Which of 12 crystals of space group Immm has a mean nearest-neighbour distance of 1.9390 Å, within 0.0200 Å? To answer this, we calculated the mean nearest-neighbour distance of the candidates one at a time, with SevenNet-0 in SevenNet 0.13.0.

The mean atomic mass of every candidate is already known and is listed in the table below.

| candidate | mean atomic mass (u) |
|---|---|
| Zr2HfC3 | 66 |
| Zr4MoN5 | 53 |
| Sr2MnO3 | 46 |
| Ti3SiO8 | 25 |
| LuTa2AlO8 | 58 |
| Hf2NbN3 | 82 |
| Ti4VN5 | 31 |
| Hf2TiNb2N5 | 66 |
| TiRu2GeO8 | 38 |
| CoNi2Si6 | 38 |
| TiV3O8 | 27 |
| Zr4NbN5 | 53 |

Since earlier work on crystals of space group Immm found that a higher mean atomic mass usually accompanies a larger mean nearest-neighbour distance, the candidates were chosen with this in mind.

The search opened with LuTa2AlO8, which gave 1.9746 Å. This is too high, so we turned next to a crystal with a lower mean atomic mass, namely Zr4MoN5, whose mean atomic mass is 53 u. It gave 2.2624 Å. With Zr4MoN5, the result moved away from the target instead of toward it, a reminder that the mean atomic mass does not decide everything. The search continued. With the value above the target, we moved to TiV3O8, whose mean atomic mass of 27 u is lower, and found 1.9529 Å. With this result the sought crystal had been found, and no further candidates were examined.